Search for the biaxial strain in the (100) plane that brings the band gap of ZrTiO4 (P2_1/m) to 2.77 eV, within 0.01 eV. The values are calculated with PBE in VASP. The set of possible settings is fixed. It consists of -1.5, -0.75, 0, +0.75 and +1.5 %.

The first run is at -1.5 %. It gives 2.85 eV.

The first run used a setting at one end of the range. Its result was too high. Only settings on one side remain. The next run uses 0 % and gives 2.81 eV.

A straight line through the last two runs reaches the target at about +1.50 %. The nearest available setting is +1.5 %. It gives 2.75 eV.

From the last two runs, a straight line puts the target at about +1.00 %. At +0.75 % the value is 2.78 eV.

The result is close enough to the target 2.77 eV. No further run is needed.